At which pressure does the lattice parameter a of CsRbPtCl6 (F-43m) reach 9.8017 Å, within 0.0400 Å? Calculations with PET-MAD-S 1.6 in UPET 0.3.1 answer this. Calculations are available only at the following settings: 0, 2, 4 and 8 GPa.

A first calculation at 8 GPa yields 9.3353 Å. The value so far is too low. Since pressure usually shortens the lattice parameters, the next setting lies on the side that corrects this, and it is 4 GPa. It gives 9.6052 Å. A straight line through the last two points meets the target at about 1.1 GPa. The nearest available setting, 2 GPa, yields 9.8166 Å. That is within the tolerance, and the search stops here.